The density of NbMnAlCo (F-43m) should come to 7.68 g/cm³, within 0.01 g/cm³. Runs with r2SCAN in the unnamed plane-wave code search for the biaxial strain in the (001) plane that gives it. Settings are limited to -1.5, -1, -0.5 and 0 %.

First run at 0 %: 7.53 g/cm³. Stretching a crystal usually lowers its density. With the current value too low, the next setting is -0.5 %, which yields 7.58 g/cm³. A straight line through the last two runs reaches the target at about -1.50 %. The nearest available setting, -1.5 %, gives 7.68 g/cm³. This is within tolerance of the target, so the search ends.